**Target maximum zone-centre phonon frequency without LO shift: candidates among crystals of space group P3m1**

The aim is to find, among 11 crystals of space group P3m1, one with a maximum zone-centre phonon frequency without LO shift of 217.36 cm⁻¹ to within 20.00 cm⁻¹. Each candidate is calculated in turn with PET-OMat-S in UPET.

Below is the mean nearest-neighbour distance of each candidate, as obtained in earlier calculations.

| candidate | mean nearest-neighbour distance (Å) |
|---|---|
| Si4GeC5 | 1.903 |
| Zn3Sn5SeS7 | 2.532 |
| Ti2CrMo5N8 | 2.126 |
| Co2Ni3Pd | 2.476 |
| Co3Ni2Ru | 2.475 |
| TiTa3N2 | 2.165 |
| WMoB | 2.169 |
| Mg5HgTe4Se2 | 2.716 |
| CuAgRh | 2.657 |
| Ta2W3CN4 | 2.198 |
| KLiS2 | 2.577 |

For crystals of space group P3m1, earlier results link a larger mean nearest-neighbour distance to a lower maximum zone-centre phonon frequency without LO shift in most cases. Candidates are picked with this in mind.

1. The first result, for Ti2CrMo5N8, is 627.08 cm⁻¹.
2. Too high. The next choice is CuAgRh, whose mean nearest-neighbour distance of 2.657 Å is larger, and its result is 218.82 cm⁻¹.

This crystal falls within the tolerance and is therefore the match. The search took two runs.